Using GPAW 26.7.0 with PBE, we search for the biaxial strain in the (100) plane at which the mean nearest-neighbour distance of SiGe (Amm2) equals 2.44 Å within 0.01 Å. Calculations are possible at -1.2, 0, +1.2 and +2.4 %, but not at any setting in between.

We start at -1.2 %, which gives 2.39 Å.
The value so far is too low. Since stretching a crystal usually moves its atoms apart, the next setting should be +1.2 %, which gives 2.42 Å.
From a straight line through the two most recent points, the target lies near +2.8 %. At +2.4 %, the nearest available setting, the result is 2.44 Å.
The target of 2.44 Å is met within the tolerance, and the search ends here.